Among 16 crystals with the cubic perovskite structure, a crystal with a bulk modulus of 19.5 GPa, within 3.0 GPa, was sought. Candidates were calculated one after another using PET-MAD-S 1.6 in UPET.

The following values of formation energy, one per candidate, came from earlier calculations.

```
candidate  formation energy (eV/atom)
CsMgF3                         −3.477
LiCdF3                         −2.345
KMgF3                          −3.605
CsCdCl3                        −1.801
KGeI3                          −0.956
MgAgF3                         −2.779
CsPbI3                         −1.320
TlPbI3                         −0.759
BaCuF3                         −2.842
CsZnF3                         −2.774
MgAuF3                         −2.404
LiSrH3                         −0.588
RbMgF3                         −3.566
RbHgCl3                        −1.382
NaMgF3                         −3.489
CsScBr3                        −1.959
```

Earlier results for crystals with the cubic perovskite structure showed that those with a higher formation energy mostly had a lower bulk modulus. This guided the choice of candidates.

RbHgCl3 was calculated first and gave 32.4 GPa. Being too high, the value called for a crystal with a higher formation energy. KGeI3, at −0.956 eV/atom, was chosen and gave 18.6 GPa. With a result within the tolerance around the target of 19.5 GPa, this crystal was taken as the match after two runs.